To identify which of 11 crystals that contain vanadium has a bulk modulus of 105 GPa, within 7 GPa, candidates are calculated singly with MACE-MPA-0 in MACE 0.3.16.

The table lists the formation energy of the candidates, as obtained in earlier calculations.

| candidate | formation energy (eV/atom) |
|---|---|
| ZrNb2VN4 (P3m1) | −1.19 |
| TiNbVN3 (P3m1) | −1.26 |
| VMoP2 (Imm2) | −0.73 |
| VSi4C5 (R3m) | −0.17 |
| V13Co3 (P4/mmm) | −0.09 |
| V5Mo3 (P4/mmm) | −0.10 |
| VCd2Rh (Heusler) | 0.12 |
| ZrVSi2 (Pmc2_1) | −0.58 |
| Hf4TaNb2VN8 (Fmm2) | −1.42 |
| Ta3Nb2VAsP5 (Cm) | −0.83 |
| TiV (I4_1/amd) | 0.11 |

In earlier results for crystals that contain vanadium, the bulk modulus is mostly lower when the formation energy is higher. This relation is used to select the next candidate.

The search starts with ZrVSi2, which gives 132 GPa. The value lies above the target, so VSi4C5, whose formation energy is higher at −0.17 eV/atom, is calculated next. It gives 193 GPa. For VSi4C5, the result departed from the target, in contrast to the expected trend. This shows that the formation energy alone does not decide the result. The search continues. With the result too high, the search turns to a higher formation energy. VCd2Rh, with 0.12 eV/atom, gives 99 GPa. The search ends here, since this crystal meets the target within the tolerance.